For Zn3Hg2Te5 (I-4m2), the volume per atom should come to 31.123 Å³, within 0.070 Å³. Calculations with PBEsol in VASP determine the biaxial strain in the (001) plane needed. Calculations are available only at the following settings: -3, -1.5, 0, +1.5 and +3 %.

The first run, at 0 %, gives 30.491 Å³. The value so far is too low. Since stretching a crystal usually gives it more volume, the next run moves to +1.5 %, which gives 30.824 Å³. Drawing a straight line through the last two results puts the target near +2.8 %. At the nearest setting, +3 %, the result is 31.115 Å³. The result is close enough to the target of 31.123 Å³, and the search stops here.